### Finding the biaxial strain in the (0001) plane at which GaInSe2 (P-6m2) reaches a set band gap

Problem: at which biaxial strain in the (0001) plane does the band gap of GaInSe2 (P-6m2) reach 0.871 eV, within 0.030 eV? Calculations with r2SCAN+D3(BJ) in GPAW answer this. At settings other than -1.6, -0.8, 0, +0.8 and +1.6 %, no runs are possible.

Starting at 0 %, the result is 1.025 eV. Since the value is too high and a single run gives no direction, a second run follows at -1.6 %, with 1.350 eV. From the last two runs, a linear estimate gives about +0.76 %. Of the settings available, +0.8 % is nearest: 0.867 eV. Here the result meets the target of 0.871 eV within the tolerance, and the search is finished.